Here is the question. At which pressure does the lattice parameter c of ScTa2GaO8 (Imm2) reach 6.1759 Å, within 0.0030 Å? We answer it with PBE calculations in VASP. There are runs at 0, 2.5, 5, 7.5 and 10 GPa. Those are the only settings we can use.

We start at 0 GPa. The result is 6.2288 Å. Right now we are too high. From physics, pressure usually shortens the lattice parameters. So the next run should use 5 GPa. That run gives 6.1927 Å. From a straight line through the last two runs, the target sits at roughly 7.3 GPa. Running at 7.5 GPa, the closest option, gives 6.1759 Å. That result falls inside the tolerance. The search ends here, with three runs in total.